# Ge4TeSe2S (Pm): choice of strain along [010] under uniaxial stress for a target minimum direct gap

For Ge4TeSe2S (Pm), the strain along [010] under uniaxial stress is varied until the minimum direct gap comes within 0.007 eV of 0.532 eV. All runs use rev-vdW-DF2 in VASP. No setting other than 0, +1.5, +3 and +4.5 % is open for a run.

At 0 %, the first result is 0.638 eV.

The first run sat at the edge of the available settings. It came out too high. Settings on only one side are left to try. The run with +3 % gives 0.531 eV. This lies close enough to the target of 0.532 eV. The search stops after two runs.